At which biaxial strain in the (100) plane does Si9Ge3N16 (P1) have a mean nearest-neighbour distance of 1.7384 Å? A deviation of up to 0.0005 Å is accepted. The search uses r2SCAN calculations run in the unnamed plane-wave code. Runs are possible only at the following settings: -1.5, -1, -0.5 and 0 %.

Run 1: −1.5 %. Result: 1.7277 Å.
Status: the value is too low. Known relation: stretching a crystal usually moves its atoms apart. Next setting: −0.5 %. Result: 1.7346 Å.
Drawing a straight line through the last two runs puts the target at about +0.05 %. The run is made at 0 %, as close as possible. It gives 1.7381 Å.
The condition is fulfilled. No further runs are needed.